### Search for a given formation energy among crystals that contain ruthenium

Which of 13 crystals that contain ruthenium has a formation energy of −0.3269 eV/atom, within 0.0400 eV/atom? Candidates are calculated one after another with PW91 in SIESTA. Known values of mean atomic mass for all candidates are listed below.

| candidate | structure | mean atomic mass (u) |
|---|---|---|
| Al2NiRu | P4/mmm | 53 |
| RuSi | R-3m | 65 |
| HfRuN | P3m1 | 98 |
| AlRu2Mo | Heusler | 81 |
| ZrRuN2 | R-3m | 55 |
| IrRu | R-3m | 147 |
| Al3Cu2Ru5 | P2/m | 71 |
| Sr2TiRuS6 | I4/m | 52 |
| TiRuWC | P6_3mc | 86 |
| TaRu | R-3m | 141 |
| Al2CoRu | I4/mmm | 53 |
| NbRu6Mo | P4/mmm | 99 |
| Ni2Ru2Si3Ge | Pm | 60 |

The choice is guided by earlier results for crystals that contain ruthenium: those with a higher mean atomic mass mostly have a higher formation energy. Starting with Ni2Ru2Si3Ge gives −0.4222 eV/atom. With the result too low, Al3Cu2Ru5 is chosen for its higher mean atomic mass of 71 u. It returns −0.2048 eV/atom. Joining the two latest results by a straight line points to a mean atomic mass of roughly 65 u. RuSi, with 65 u, is nearest among those left and yields −0.3565 eV/atom. This is the crystal the search was looking for, found after three runs.